### A target basal-plane product of resistivity and mean free path among crystals that contain barium

The search here runs through 8 crystals that contain barium, looking for a basal-plane product of resistivity and mean free path of 22.045 ×10⁻¹⁶ Ω m² within 0.500 ×10⁻¹⁶ Ω m². Each candidate is calculated in turn with PBEsol, using the unnamed code.

Each candidate's Fermi velocity has been calculated before, and the values are listed below.

| candidate | mean Fermi velocity (×10⁵ m/s) |
|---|---|
| BaAlGe (P-6m2) | 4.36 |
| BaAlSi (P-6m2) | 4.14 |
| BaNiCu2 (R3m) | 4.75 |
| BaSi2 (R-3m) | 3.82 |
| Ba2N (R-3m) | 2.78 |
| BaSi2 (CdI2 type) | 5.90 |
| BaAlGa (P-6m2) | 2.88 |
| BaZn2Ni (R3m) | 4.57 |

Earlier results for crystals that contain barium show that those with a higher Fermi velocity mostly have a smaller basal-plane product of resistivity and mean free path, which helps guide the choice.

A calculation for BaAlGa opens the search and yields 21.366 ×10⁻¹⁶ Ω m². Since the value is below the target, Ba2N follows, its Fermi velocity of 2.78 ×10⁵ m/s being lower. It returns 21.850 ×10⁻¹⁶ Ω m². That matches the target of 22.045 ×10⁻¹⁶ Ω m², so this crystal is the one sought.